## Screening crystals that contain yttrium for a chosen volume per atom

Among 15 crystals that contain yttrium, we look for one whose volume per atom equals 13.2 Å³ to within 0.6 Å³. The volume per atom is calculated with PET-MAD-S 1.6 in UPET, one candidate after another.

We already know the mean atomic mass of all the candidates, and it is given in the following table.

| candidate | mean atomic mass (u) |
|---|---|
| LuYN2 (P-3m1) | 73.0 |
| YPO4 (I4_1/amd) | 30.6 |
| YSc2InN4 (Pmm2) | 43.7 |
| YSc2In3N6 (Cm) | 50.6 |
| Y2C (R-3m) | 63.3 |
| RbYCdN2 (P222) | 63.0 |
| Y2AlP3 (P-6m2) | 49.6 |
| Cs2RbYF6 (Fm-3m) | 55.4 |
| YF3 (ReO3 type) | 36.5 |
| RbYCdN2 (Ima2) | 63.0 |
| YMg (CsCl type) | 56.6 |
| YAgS2 (R-3m) | 65.2 |
| YSc4AlIn2N8 (C2/m) | 39.8 |
| KYTe2 (R-3m) | 95.8 |
| Y2Sc3InN6 (Pm) | 42.6 |

Among crystals that contain yttrium, a higher mean atomic mass has mostly gone together with a larger volume per atom in earlier results. We use this trend to decide which candidate to try next.

1. For the first candidate, RbYCdN2 (P222), the volume per atom comes to 24.7 Å³.
2. This is too high, so a crystal with a lower mean atomic mass is chosen next: YSc4AlIn2N8, with a mean atomic mass of 39.8 u. It gives 11.7 Å³.
3. If we draw a straight line through the last two results, the target falls at a mean atomic mass of roughly 42.5 u. The closest remaining candidate is Y2Sc3InN6, at 42.6 u, which yields 14.9 Å³.

So the search comes to an end without finding the crystal. If the guiding rule holds, its mean atomic mass ought to lie between 39.8 u and 42.6 u, and the results gathered so far agree with that, but no candidate we have not yet tried has a mean atomic mass in this range. The closest value we obtained was 11.7 Å³, for YSc4AlIn2N8.